Our goal is a crystal with a shear modulus of 89 GPa, allowing 4 GPa either way. There are 13 crystals that contain carbon to choose from, and each calculation, done with r2SCAN+D3(BJ) in VASP 6.6.1, covers one of them.

We start from the volume per atom of the candidates, which earlier calculations provide:

| candidate | volume per atom (Å³) |
|---|---|
| SnC (zinc blende) | 16.0 |
| Ag2C2SN2O (Pm) | 16.4 |
| AgCNO (P2_1/m) | 14.1 |
| Au2C2SN2O (Pm) | 17.4 |
| TeCO (R3m) | 27.0 |
| SeCO (R3m) | 22.7 |
| Si2SnC (I-42d) | 16.8 |
| Se2C (rutile) | 30.6 |
| Si4GeSnC2 (I-4) | 15.8 |
| Si2GeC (I-42d) | 14.8 |
| CS2 (rutile) | 26.7 |
| SiC (zinc blende) | 10.2 |
| AgCSN (P2_1/m) | 18.2 |

Earlier results for crystals that contain carbon show that those with a larger volume per atom mostly have a lower shear modulus. We use this to guide the choice.

First up is CS2, with a result of 2 GPa. This is too low, so a crystal with a smaller volume per atom is chosen next: AgCSN, with a volume per atom of 18.2 Å³. It gives 5 GPa. Being below the target, the result points to a smaller volume per atom. For SiC (volume per atom 10.2 Å³), the calculation gave 207 GPa. The last two results define a straight line that meets the target at a volume per atom of around 14.9 Å³. The nearest remaining crystal is Si2GeC (14.8 Å³), which gives 109 GPa. Using a linear estimate through the last two points, we aim for a volume per atom of about 15.7 Å³. That leads us to Si4GeSnC2, with 15.8 Å³, and the result is 92 GPa. That matches the target of 89 GPa, so the search ends with this crystal.